This search covers 9 crystals that contain indium. The target is an effective electron mass of 0.24 mₑ, within 0.01 mₑ. We run r2SCAN in VASP for one candidate at a time. We did not relax the structures with the same method. The relaxation was done before, with PBEsol. The table below shows the minimum direct gap for each candidate. These values come from earlier calculations.

| candidate | minimum direct gap (eV) |
|---|---|
| RbInH8N4 (P4/n) | 3.15 |
| CaIn2Se4 (Aem2) | 1.96 |
| In3AsP2 (Imm2) | 0.75 |
| In2TlP3 (P3m1) | 0.31 |
| Ga5InN6 (P2/m) | 1.16 |
| Al4GaIn3O12 (R3) | 3.38 |
| Al6InSb5As2 (Imm2) | 1.10 |
| YSc2InN4 (R-3m) | 1.97 |
| Al5InP6 (P3m1) | 2.16 |

Earlier results for crystals that contain indium show a pattern. Those with a larger minimum direct gap mostly have a larger effective electron mass. This guides our choice. For In3AsP2, the first candidate, the effective electron mass is 0.05 mₑ. The result is too low, so we go to a larger minimum direct gap. The next candidate is YSc2InN4 (minimum direct gap 1.97 eV). We get 0.42 mₑ. From the last two points, a straight line suggests a minimum direct gap near 1.38 eV. We take Ga5InN6, which has 1.16 eV. The result is 0.22 mₑ. This falls short. We try CaIn2Se4, with a larger minimum direct gap of 1.96 eV. It gives 0.24 mₑ. This value is close enough to 0.24 mₑ. We have found our crystal.